Among 11 films with (110) faces, one with a band gap of 4.3 eV, within 0.1 eV, was sought. Candidates were calculated one after another with r2SCAN+rVV10, using the unnamed code. Earlier calculations had given the mean nearest-neighbour distance for each candidate, listed in the table below.

| candidate | crystal structure | film | mean nearest-neighbour distance (Å) |
|---|---|---|---|
| AlWO4(110) | C2/m | 9.7 Å | 1.8539 |
| ScInN2(110) | P4/mmm | 4.5 Å | 2.1917 |
| PbS(110) | rock salt | 6.3 Å | 2.8928 |
| MgSiO3(110) | Cmcm | 5.2 Å | 1.7501 |
| HfTiSi2Ge2(110) | F222 | 10.7 Å | 2.5535 |
| Mn2As2O7(110) | C2/m | 10.4 Å | 1.7580 |
| TiNiGe(110) | half-Heusler | 11.9 Å | 2.3802 |
| HfO2(110) | P4_2/mnm | 10.4 Å | 2.0138 |
| Cu(110) | fcc | 8.8 Å | 2.4609 |
| Pb7SeS6(110) | C2/m | 8.3 Å | 2.7107 |
| YPtSb(110) | half-Heusler | 4.6 Å | 2.6778 |

In earlier results for films with (110) faces, those with a larger mean nearest-neighbour distance tended to have a smaller band gap. Candidates were chosen with this in mind. The search began with HfTiSi2Ge2(110), which gave 0.0 eV. The result was too low, so a crystal with a smaller mean nearest-neighbour distance was taken next: MgSiO3(110), whose mean nearest-neighbour distance is 1.7501 Å. It gave 4.3 eV. With this result the crystal sought was found, and no further candidates were calculated.